## Screening crystals of space group R-3m that contain germanium for a given bulk modulus

Which of 11 crystals of space group R-3m that contain germanium has a bulk modulus of 214 GPa, within 7 GPa? The bulk modulus is calculated for one candidate at a time with PET-MAD-S 1.6 in UPET 0.3.1.

The table lists the volume per atom of every candidate, taken from earlier calculations.

```
candidate   volume per atom (Å³)
Ru2SiGe                   13.004
MoGeO2                    11.713
Ge4SeS3                   20.521
HgGeTe2                   27.563
GeSn4Te5                  31.327
SiGe                      21.392
Sc2GeTe                   23.331
Ac4LiHgGe2                30.355
ZnGeN2                     9.489
SiGe5N8                    9.573
ZnGeSe2                   20.533
```

Earlier results for crystals of space group R-3m that contain germanium show that those with a larger volume per atom mostly have a lower bulk modulus. This guides the choice among the candidates.

1. The first candidate is Ac4LiHgGe2, with a bulk modulus of 44 GPa.
2. The result is below the target. We turn to Ru2SiGe, whose volume per atom is smaller at 13.004 Å³, and obtain 215 GPa.

This result lies within the tolerance, which identifies the crystal being searched for.